Matching a wanted ionisation energy within a set of films with (11-20) faces that contain selenium

The aim is to find, among 10 films with (11-20) faces that contain selenium, a crystal whose ionisation energy is 5.4 eV to within 0.1 eV. Candidates are calculated one after another using r2SCAN in VASP.

Earlier calculations provide the mean nearest-neighbour distance for every candidate, as given in the following table.

```
candidate,crystal structure,film,mean nearest-neighbour distance (Å)
MgCd2Te2Se(11-20),P3m1,4.5 Å,2.6448
ZnCdSe2(11-20),R3m,8.3 Å,2.4644
MgSnPbSe3(11-20),P3m1,6.2 Å,2.6517
ZnCd4Te4Se(11-20),R3m,6.7 Å,2.6848
Tl3AsSe3(11-20),R3m,9.8 Å,2.6830
Zn3Te2Se(11-20),P3m1,6.4 Å,2.5031
CdPbSeS(11-20),R3m,8.1 Å,2.6766
Pb5Se2S3(11-20),R-3m,8.5 Å,2.7737
Ca2TeSe(11-20),R3m,9.5 Å,2.8397
Zn2BeSeS2(11-20),P3m1,5.6 Å,2.1972
```

In earlier results for films with (11-20) faces that contain selenium, the mean nearest-neighbour distance and the ionisation energy mostly move in opposite directions, so that a larger mean nearest-neighbour distance tends to accompany a lower ionisation energy. This informs the choice of candidate.

For the first candidate, Zn3Te2Se(11-20), the ionisation energy comes out as 5.6 eV.

The result is too high, so a crystal with a larger mean nearest-neighbour distance is taken next: MgCd2Te2Se(11-20), with a mean nearest-neighbour distance of 2.6448 Å. It gives 5.9 eV.

Against expectation, MgCd2Te2Se(11-20) gives a value further from the target. Mean nearest-neighbour distance evidently does not decide the outcome alone, and the search proceeds. Being too high, the last result points to a larger mean nearest-neighbour distance. Ca2TeSe(11-20), with 2.8397 Å, is calculated next and gives 5.4 eV.

Since the value is sufficiently close to the target of 5.4 eV, this is the crystal that was being looked for. The search required three runs.